Out of 10 mercury-doped crystals, one is sought whose maximum gap near the Fermi level equals 0.9 eV within 0.1 eV. The maximum gap near the Fermi level is computed candidate by candidate with PBEsol in the unnamed code.

Previous calculations have determined the distance to the site's neighbours of all candidates. The table gives these results.

```
candidate	crystal structure	defect	mean distance to neighbours (Å)
GaAlP2	P3m1	Hg-doped, cell of 36 atoms	2.498
Al4As3P	Amm2	Hg-doped, cell of 64 atoms	2.566
Al3In2As5	Imm2	Hg-doped, cell of 30 atoms	2.598
GaInSe2	–	Hg-doped, sheet, cell of 32 atoms	2.727
ScAl2N3	P6_3mc	Hg-doped, cell of 36 atoms	2.199
Zn2Cd2SeS3	R3m	Hg-doped, cell of 48 atoms	2.519
Mg3Zn3SeS5	P3m1	Hg-doped, cell of 36 atoms	2.587
Al6GaP7	Cm	Hg-doped, cell of 42 atoms	2.502
InAlSb2	R3m	Hg-doped, cell of 28 atoms	2.752
ZnTe	P6_422	Hg-doped, cell of 24 atoms	2.812
```

For mercury-doped crystals, the maximum gap near the Fermi level has mostly decreased as the distance to the site's neighbours increased in earlier results. The choice of the next candidate follows this pattern. First, Hg-doped ScAl2N3 is examined. Its maximum gap near the Fermi level is 2.6 eV. The value exceeds the target, so the search moves to a larger distance to the site's neighbours. The next candidate, Hg-doped Mg3Zn3SeS5, has 2.587 Å. It yields 1.4 eV. A linear estimate from the last two results places the target near a distance to the site's neighbours of 2.749 Å. The closest remaining candidate is Hg-doped InAlSb2, at 2.752 Å. Its result is 0.3 eV. The last two results define a straight line that meets the target at a distance to the site's neighbours near 2.662 Å. The candidate Hg-doped Al3In2As5, with 2.598 Å, comes closest. The calculation gives 0.5 eV. The search ends without a match. The results so far and the rule that guided the search put the distance to the site's neighbours of the wanted crystal between 2.587 Å and 2.598 Å. None of the untried candidates falls in that range. The closest result was that of Hg-doped Al3In2As5, at 0.5 eV.